At which biaxial strain in its plane does the mean nearest-neighbour distance of Ti2Se3S (single layer) reach 2.5071 Å, within 0.0020 Å? r2SCAN calculations in GPAW 26.7.0 answer this. The answer is limited to the computed settings, which are 0, +1.5, +3 and +4.5 %.

The first run, at +4.5 %, gives 2.5466 Å. The value so far is too high. Since stretching a crystal usually moves its atoms apart, the next run uses +3 %, which gives 2.5329 Å.

Drawing a straight line through the last two runs puts the target near +0.2 %. The closest available setting is 0 %, which gives 2.5062 Å. This is within the tolerance of the target, and the search ends after three runs.